**Crystals of space group Pm-3m and the search for a wanted density**

Which of 9 crystals of space group Pm-3m has a density of 5.21 g/cm³, within 0.20 g/cm³? We calculate the density with r2SCAN+rVV10 in the unnamed plane-wave code, one candidate at a time.

The table below gives the known mean atomic mass of each candidate.

```json
[
  {"candidate": "Sc3InO", "mean atomic mass (u)": 53},
  {"candidate": "SbO", "mean atomic mass (u)": 69},
  {"candidate": "MgSc3O", "mean atomic mass (u)": 35},
  {"candidate": "VO", "mean atomic mass (u)": 33},
  {"candidate": "NaLi3F4", "mean atomic mass (u)": 15},
  {"candidate": "Na3LiF4", "mean atomic mass (u)": 19},
  {"candidate": "Cd4N", "mean atomic mass (u)": 93},
  {"candidate": "Ti4CN3", "mean atomic mass (u)": 31},
  {"candidate": "SnPb3O", "mean atomic mass (u)": 151}
]
```

Earlier results for crystals of space group Pm-3m show that those with a higher mean atomic mass mostly have a higher density. This guides the choice of candidates.

The first candidate is Cd4N, and its density comes out as 7.97 g/cm³. This result is too high, so we turn to a crystal with a lower mean atomic mass: MgSc3O, whose mean atomic mass is 35 u. It gives 3.26 g/cm³. A linear estimate from the last two results places the target near a mean atomic mass of 59 u. We take Sc3InO, the closest of those left at 53 u, and obtain 5.11 g/cm³. The result meets the target of 5.21 g/cm³, so this crystal is the one sought.